# Finding the pressure that gives La2Y2Si3 (P-6m2) its target density

The question for La2Y2Si3 (P-6m2) is at which pressure its density reaches 4.27 g/cm³, within 0.02 g/cm³. We answer it with r2SCAN calculations in VASP 6.6.1. We can run the calculations at 0, 1.5, 3 and 4.5 GPa and at no other settings.

We start at 0 GPa and get 4.04 g/cm³.

So far the result is too low. We know that pressure raises the density, so that points to 3 GPa as the next setting. It gives 4.26 g/cm³. That is inside the tolerance, so the search stops here after two runs.